**Target work function of TaNbN2 (P-6m2): scan in thickness of a film with (11-20) faces**

For TaNbN2 (P-6m2), the thickness of a film with (11-20) faces is varied until the work function is within 0.008 eV of 4.247 eV. All runs use PBE in GPAW. Calculations are available only at 4.4, 5.9, 7.4 and 8.9 Å.

A first calculation at 8.9 Å gives 4.267 eV.

The search started at an end of the setting range. That run gave a value above the target, so the remaining candidates all lie on one side of it. 5.9 Å is next and gives 4.191 eV.

Since the target is bracketed by 5.9 Å and 8.9 Å, 7.4 Å is tried next. It gives 4.247 eV.

This is within the tolerance, and the search ends.

For reference, the complete list of runs follows, ordered by time of execution.

| thickness (Å) | work function (eV) |
|---|---|
| 8.9 | 4.267 |
| 5.9 | 4.191 |
| 7.4 | 4.247 |